The search is among 8 crystals of space group P-3c1. The target is a Young's modulus of 44 GPa, within 1 GPa. Calculations are made singly, with MACE-MPA-0 in MACE 0.3.16. Values of formation energy from earlier calculations are available for all candidates. They are shown here.

| candidate | formation energy (eV/atom) |
|---|---|
| CaGa2Si2O8 | -2.707 |
| BaSc2Si2O8 | -3.294 |
| Mg4Ta2Se9 | -0.886 |
| CaIn2Si2O8 | -2.524 |
| Sc2CdSi2O8 | -2.917 |
| MgSc2Si2O8 | -3.156 |
| CaSc2Si2O8 | -3.279 |
| Mg4Ta2S9 | -1.115 |

The choice is guided by earlier results for crystals of space group P-3c1. In these, a higher formation energy mostly went with a lower Young's modulus. A first calculation is made for Mg4Ta2Se9. It gives 42 GPa. Too low a value is found. Next comes CaIn2Si2O8, whose formation energy is lower, at -2.524 eV/atom. The result is 71 GPa. By a linear estimate, a formation energy of about -0.999 eV/atom is needed. The closest remaining candidate is Mg4Ta2S9 (-1.115 eV/atom). The result is 44 GPa. This crystal meets the requirement. The search is finished after three runs.